Searching crystals that contain copper for a given net spin moment per atom

Which of 8 crystals that contain copper has a net spin moment per atom of 0.130 μB, within 0.030 μB? To answer this, the candidates are calculated one at a time with vdW-DF-C09 in SIESTA 5.4.2.

Earlier calculations give the mean nearest-neighbour distance for every candidate. They are listed below.

```
candidate    structure  mean nearest-neighbour distance (Å)
Na4CuPdF8          P-1                                2.053
MnAlCu2        Heusler                                2.528
Zn5CuO6           P3m1                                1.964
Na2CuF4         P2_1/c                                2.035
CoCu              Cmmm                                2.404
CoCu3           P4/mmm                                2.453
Co2NiCu           Pmm2                                2.450
Mn3CuAu2Sn2       Amm2                                2.734
```

Among crystals that contain copper, the mean nearest-neighbour distance and the net spin moment per atom mostly rise together. So a larger mean nearest-neighbour distance points to a larger net spin moment per atom. This guides the next choice.

1. CoCu3 is the first candidate. Its net spin moment per atom is 0.333 μB.
2. Since this is too high, CoCu is chosen next. Its mean nearest-neighbour distance, 2.404 Å, is smaller. It gives 0.752 μB.
3. The result for CoCu goes the wrong way. The mean nearest-neighbour distance is therefore not the only factor. The search continues. Since we are above the target, we move to a smaller mean nearest-neighbour distance. Na2CuF4, at 2.035 Å, gives 0.143 μB.

The value is close enough to 0.130 μB. This crystal is therefore the answer.